**A target ionisation energy among films that contain gallium**

Among 11 films that contain gallium, we look for one with an ionisation energy of 4.95 eV, within 0.03 eV. Each candidate is calculated in turn, using PBEsol in GPAW 26.7.0. We already have the mean nearest-neighbour distance for each candidate from previous calculations:

```
candidate,crystal structure,film,mean nearest-neighbour distance (Å)
Ga2AsCl(100),Pmn2_1,8.0 Å,2.4061
LiGaS2(100),Pna2_1,13.1 Å,2.2780
Al4GaAs5(010),Cm,6.0 Å,2.4499
GaBSb2(11-20),R3m,4.0 Å,2.2965
AlGa2As3(010),Cmc2_1,10.4 Å,2.4316
GaAuTe2(11-20),R3m,6.7 Å,2.6075
GaInS3(010),Cc,10.0 Å,2.2865
GaAs(110),zinc blende,8.0 Å,2.4486
CsGaSe3(010),P2_1/c,19.2 Å,2.6327
GaInAs2(010),Cm,8.3 Å,2.4977
AlGaInAs3(010),Imm2,4.1 Å,2.4448
```

For films that contain gallium, previous results suggest that the ionisation energy is mostly lower where the mean nearest-neighbour distance is larger. The choice is guided by this. We calculate GaAs(110) first and obtain 4.99 eV. That is too high, so next we take a crystal with a larger mean nearest-neighbour distance: Al4GaAs5(010), whose mean nearest-neighbour distance is 2.4499 Å. It gives 5.31 eV. Contrary to the rule of thumb, Al4GaAs5(010) takes us further from the target. The mean nearest-neighbour distance is clearly not the only factor, and the search goes on. To bring the value down, we pick GaInAs2(010), whose mean nearest-neighbour distance of 2.4977 Å is larger. This yields 4.96 eV. This result is within the tolerance of the target value, so the search stops, having needed three runs.